Suppose we need the lattice parameter c of BaSrZrHfO6 (P2/m) to be 5.785 Å, to within 0.005 Å. At which pressure does that happen? Calculations with r2SCAN in the unnamed code can tell us. Before you choose, check which settings are available. The calculations exist only for 0, 2, 4, 6 and 8 GPa.

As a first run, we take 0 GPa. This gives 5.862 Å. So far the value is too high. Since pressure usually shortens the lattice parameters, the next setting should lie on the side this points to, so we try 4 GPa. It gives 5.810 Å. From the last two runs, a linear estimate puts the target at roughly 5.9 GPa. We take 6 GPa, the nearest available setting, and obtain 5.785 Å. We are now within the tolerance, which ends the search after three runs.